For SrCu2O2 (I4_1/amd), which biaxial strain in the (110) plane gives a mean nearest-neighbour distance of 1.963 Å, within 0.001 Å? We answer this with calculations in UPET, using PET-OMAD-S. Calculations can be run only at the following settings: 0, +0.5, +1 and +1.5 %.

A first calculation at 0 % yields 1.949 Å. As things stand the result is too low. We know that stretching a crystal usually moves its atoms apart, and this points towards +1 %. That setting gives 1.958 Å. Drawing a straight line through the last two results, we expect the target at about +1.56 %. The nearest setting we can use is +1.5 %. It gives 1.963 Å. The result falls within the tolerance, so no further runs are needed. In all, three runs were made.